Our task is to find a crystal. It should have a lattice parameter a of 5.6505 Å, within 0.0200 Å. The candidates are 11 crystals of space group I-42m, and we calculate them one by one with CHGNet 0.3.0 in the chgnet package.

The table below lists the mean atomic mass of every candidate. These values are already known.

```
candidate   mean atomic mass (u)
TiSn3O8                    44.33
LiHf2BiO6                  66.89
NaScHf2O6                  52.09
In4CN2O                    64.41
ZnCu2GeSe4                 72.62
KScTi2O6                   27.58
Cu2ZnSnS4                  54.93
ZnCu2GeS4                  49.17
ZnCu2GeTe4                 96.94
Al4CN2O                    20.49
Zr3HfO8                    48.35
```

We can use earlier results for crystals of space group I-42m. In these, a higher mean atomic mass usually comes with a larger lattice parameter a. So the mean atomic mass helps us choose.

We start with ZnCu2GeTe4. The calculation gives 6.0610 Å.

The value lies above the target. The next candidate should have a lower mean atomic mass. ZnCu2GeSe4 has 72.62 u, and it gives 5.6512 Å.

This crystal is the one we wanted. The search ends after two runs.